One by one, 9 crystals that contain germanium are calculated with LDA in VASP 6.6.1, with the goal of finding a band gap of 2.18 eV within 0.20 eV. Before these calculations, the crystal structures had been relaxed with r2SCAN.

The table below lists the mean atomic mass of each candidate, which is already known.

```
candidate             mean atomic mass (u)
Si3GeO8 (P2/m)                       23.74
CaPd2Ge2 (I4/mmm)                    79.64
Si3Ge2C7 (Cm)                        26.13
Ge4SnTe2S3 (I4mm)                    76.06
Si4Ge5Sn3C4 (Cm)                     54.98
Ba2MgGe2O7 (P-42_1m)                 46.35
Mn2AlCo4Ge (P4/mmm)                  55.65
ScGe3H3S6 (R3m)                      35.25
Y2SiGeO7 (Cm)                        35.50
```

Earlier results for crystals that contain germanium show that those with a higher mean atomic mass mostly have a smaller band gap. This trend guides the choice among the candidates. Starting with Ba2MgGe2O7, we obtain a band gap of 3.63 eV. This is too high, so a crystal with a higher mean atomic mass is chosen next: Mn2AlCo4Ge, with a mean atomic mass of 55.65 u. It gives 0.00 eV. Drawing a straight line through the two most recent results, the target corresponds to a mean atomic mass of roughly 50.06 u. Of the candidates left, Si4Ge5Sn3C4 (54.98 u) is nearest, and its result is 0.00 eV. After three runs, the search closes without finding the crystal it was looking for. Judging from the results and the guiding rule, that crystal should have a mean atomic mass somewhere between 46.35 u and 54.98 u, yet no remaining candidate lies in this interval. The nearest value obtained was 3.63 eV, for Ba2MgGe2O7.